# Finding a target formation energy among crystals of four elements

Which of 11 crystals of four elements has a formation energy of -1.3637 eV/atom, within 0.1000 eV/atom? The formation energy is calculated for one candidate at a time, with SevenNet-l3i5 in SevenNet 0.13.0.

Values of the mean nearest-neighbour distance from earlier calculations are available for all candidates and are listed below.

```
candidate   structure  mean nearest-neighbour distance (Å)
Mg2HfTiO6        P4mm                                1.930
LiScNbS4         P2/m                                2.525
Sr2RuSnO6        I4/m                                2.142
Zn2Al3GaO8         Cm                                1.922
NbVCo3Cu3       P-4m2                                2.525
Ba2ZrTiO6        Pmm2                                2.161
La4SeS3O4          Cm                                2.328
Cs2Zn3N2O      P6/mmm                                2.446
Li3Ta2NbO9      P-3m1                                2.071
SrSn2PbO6      P4/mmm                                2.227
Al6CoCu2Ag       P3m1                                2.453
```

For crystals of four elements, earlier results indicate that a larger mean nearest-neighbour distance mostly goes with a higher formation energy, and the choice of candidates is guided by this. Starting with SrSn2PbO6, the formation energy is found to be -1.7626 eV/atom. The value is below the target, which points to a larger mean nearest-neighbour distance. Accordingly, La4SeS3O4 (mean nearest-neighbour distance 2.328 Å) is calculated and gives -2.6509 eV/atom. The result for La4SeS3O4 moved away from the target, against the rule of thumb, so the mean nearest-neighbour distance is not all that counts. The search continues. Since the value lies below the target, LiScNbS4 follows, with its larger mean nearest-neighbour distance of 2.525 Å. It yields -1.3677 eV/atom. With this value the target of -1.3637 eV/atom is met within the tolerance, and this crystal is taken as the one sought.